Search among crystals that contain arsenic for a crystal with the wanted longitudinal speed of sound

The goal is a longitudinal speed of sound of 6.1 km/s, with a tolerance of 0.1 km/s. We go through 12 crystals that contain arsenic one at a time and calculate the longitudinal speed of sound with PBEsol in VASP 6.6.1.

The table below lists the known mean atomic mass for every candidate.

\begin{tabular}{lr}
\hline
candidate & mean atomic mass (u) \\
\hline
Ga3AsP2 (Imm2) & 57.7 \\
KLi2AsO4 (I-42m) & 24.0 \\
Sc4As3P (Pm-3m) & 54.4 \\
Sc2AsP (P4/mmm) & 49.0 \\
AlGa2As3 (Cm) & 65.2 \\
Sc2AsO (R-3m) & 45.2 \\
AlIn2SbAs2 (I-4m2) & 88.0 \\
AlGaAsP (I2\_12\_12\_1) & 50.7 \\
Al3Ga3AsP5 (P3m1) & 43.3 \\
Al2In2SbAsP2 (Pm) & 67.8 \\
Ba2Mg4Sb3As (Cm) & 81.2 \\
B4SbAs3 (P-43m) & 48.7 \\
\hline
\end{tabular}

Earlier results for crystals that contain arsenic show that those with a higher mean atomic mass mostly have a lower longitudinal speed of sound. This guides the choice of the next candidate.

We start with Sc2AsP, which gives 6.5 km/s. This is too high, so the next candidate has a higher mean atomic mass: Ga3AsP2, at 57.7 u. It gives 5.6 km/s. A straight line through the last two results puts the target at a mean atomic mass of about 52.9 u. Of the remaining candidates, Sc4As3P comes nearest (54.4 u) and gives 6.1 km/s. The search therefore ends with this crystal as the one sought.